Of 12 crystals with the half-Heusler structure, one was sought with a Fermi velocity of 7.8 ×10⁵ m/s, within 0.3 ×10⁵ m/s. The Fermi velocity was calculated candidate by candidate, using LDA in GPAW. The calculations started from structures already relaxed with PBEsol.

Listed below is the mean atomic mass of each candidate, known in advance.

\begin{tabular}{lr}
\hline
candidate & mean atomic mass (u) \\
\hline
CoMoSi & 61 \\
VRuSi & 60 \\
TiVSi & 42 \\
HfCoBi & 149 \\
VPtSi & 91 \\
MnCoSb & 79 \\
AlInSi & 57 \\
ZrCoSb & 91 \\
TiCoSb & 76 \\
NiMoSi & 61 \\
IrMoSi & 105 \\
NiSiGe & 53 \\
\hline
\end{tabular}

Among crystals with the half-Heusler structure, a higher mean atomic mass had mostly gone with a lower Fermi velocity in earlier results. The search was steered by this. First candidate: NiMoSi. Its Fermi velocity came out as 2.0 ×10⁵ m/s. Result too low. Moved to a lower mean atomic mass with NiSiGe (53 u): 7.7 ×10⁵ m/s. The value fell within the tolerance, so the search ended with this crystal.